The aim is to find the share of Te replaced by Se at which Bi2Te3 (R3m) has a lattice parameter a of 7.3349 Å, within 0.0200 Å. Each run is an rVV10 calculation in Quantum ESPRESSO 7.5. Only the settings 0, 33.3, 66.7, 83.3 and 100 % are available for runs.

The search begins at 100 %, which gives 7.2797 Å.

The value from the first run, taken at a range limit, is under the target. The search continues on the one open side with 83.3 %, which gives 7.3340 Å. That meets the target of 7.3349 Å. Search complete.